The question for ScAl2In3N6 (P3m1) is at which strain along [0001] under uniaxial stress its minimum direct gap reaches 0.483 eV, within 0.020 eV. We answer it with PBEsol calculations in VASP. The calculations can only be run at the following settings: 0, +1.5, +3 and +4.5 %.

We start at 0 % and obtain 0.776 eV. Since the first run, made at the end of the range, gave a value that was too high, every setting that could lower it lies on the same side. We take +1.5 % next and find 0.687 eV.

A straight line through the last two runs reaches the target at about +4.9 %. The nearest setting available is +4.5 %, which gives 0.472 eV. This agrees with the target within the tolerance, which concludes the search.